The question is this. At what strain along [1-100] under uniaxial stress does the volume per atom of TaN (WC type) reach 10.962 Å³, within 0.007 Å³? We answer it with PET-OMat-S calculations in UPET 0.3.1. We can only run the calculations at 0, +0.75, +1.5 and +2.25 %.

We start at +2.25 %. The result is 11.108 Å³.

The current value is too high. It is known that stretching a crystal usually gives it more volume. This points towards +0.75 %, which gives 11.009 Å³.

Fit a straight line to the last two points. It meets the target at about +0.04 %. So the next run is at 0 %, the nearest setting, and gives 10.960 Å³.

That lies within the tolerance. The search is complete after three runs.